Using VASP at the r2SCANh level, we calculate the band gap of 8 crystals that contain oxygen one at a time until a value of 1.165 eV, within 0.070 eV, is found. Prior to these calculations, all structures were relaxed using PBE+D3(BJ).

The candidates and their known values of the mean atomic mass are given in the following table.

| candidate | structure | mean atomic mass (u) |
|---|---|---|
| Si2CO2 | I-4m2 | 20.0 |
| YAlO3 | P3m1 | 32.8 |
| VAsO5 | P-1 | 29.4 |
| GdAlO3 | P3m1 | 46.4 |
| LaAlO3 | P3m1 | 42.8 |
| Ge2CO2 | I-4m2 | 37.9 |
| Sn2CO2 | I-4m2 | 56.3 |
| AlBiO3 | P3m1 | 56.8 |

The choice of candidates is guided by the observation, from earlier results for crystals that contain oxygen, that a higher mean atomic mass tends to coincide with a smaller band gap.

1. Ge2CO2 is calculated first and gives 2.687 eV.
2. With the value too high, a higher mean atomic mass is sought, and Sn2CO2 (56.3 u) is selected. It returns 1.191 eV.

The target is reproduced within the tolerance, and this crystal is accordingly selected.